Finding the biaxial strain in the (100) plane that gives AlB2N3 (I-4m2) a target density

At what biaxial strain in the (100) plane does the density of AlB2N3 (I-4m2) reach 3.42 g/cm³, to within 0.01 g/cm³? This is answered with a series of PBEsol calculations in Quantum ESPRESSO 7.5. No intermediate settings are available, as runs are limited to -1, -0.5, 0, +0.5 and +1 %.

The first run, at 0 %, gives 3.45 g/cm³. At this point the result is too high. It is known that stretching a crystal usually lowers its density, so the search moves to +0.5 %, obtaining 3.42 g/cm³. This lies within the tolerance, so the search ends.